In this example we want to find the strain along [11-20] under uniaxial stress at which the mean nearest-neighbour distance of TaCo6W (P-6m2) comes to 2.4635 Å, within 0.0007 Å. We answer this with calculations using PET-MAD-S 1.6 in UPET. Only -1.2, 0, +1.2 and +2.4 % are available as settings for the runs, and any answer must be chosen from among them.

We begin with a first run at 0 %, which gives 2.4601 Å. Since the result so far is too low and since stretching a crystal usually moves its atoms apart, the sensible next step is +1.2 %. Running it gives 2.4616 Å. A linear estimate from the last two runs points to roughly +2.7 %. The nearest setting we can use is +2.4 %, which gives 2.4634 Å. The result lies within the tolerance, which means the search is finished. Reaching 2.4635 Å took three runs.